**Screening crystals with the cubic perovskite structure for a target shear modulus**

We sought, among 17 crystals with the cubic perovskite structure, a crystal with a shear modulus of 128.53 GPa to within 6.00 GPa. Candidates were calculated one after another with PBEsol using GPAW 26.7.0. The mean nearest-neighbour distance of each candidate, known from earlier calculations, is listed in the following table.

```
candidate,mean nearest-neighbour distance (Å)
NaCdF3,2.36
LaNbO3,2.17
CsPbCl3,3.03
RbGeI3,3.17
SrSnO3,2.20
RbPbI3,3.38
MgAgF3,2.12
SrSiO3,1.98
CsScCl3,2.74
CsBiO3,2.34
CsSnCl3,2.98
SiPbO3,2.01
CsGaCl3,2.76
CsBaI3,3.60
RbBiO3,2.30
YAlO3,1.99
KZnF3,2.19
```

Earlier results establish a tendency within crystals with the cubic perovskite structure: those with a larger mean nearest-neighbour distance mostly have a lower shear modulus. The candidates were chosen with this in mind.

We began with RbPbI3, for which the shear modulus is 7.00 GPa. The value lies below the target. The next candidate, LaNbO3, has a smaller mean nearest-neighbour distance of 2.17 Å and gives 41.66 GPa. Since the result is too low, SrSiO3, whose mean nearest-neighbour distance is smaller at 1.98 Å, was calculated next, giving 159.95 GPa. Fitting a straight line to the last two points, the target corresponds to a mean nearest-neighbour distance near 2.03 Å. SiPbO3, at 2.01 Å, is the nearest candidate left and yields 129.94 GPa. As this value matches the target within the tolerance, the search ends with this crystal, after four runs in total.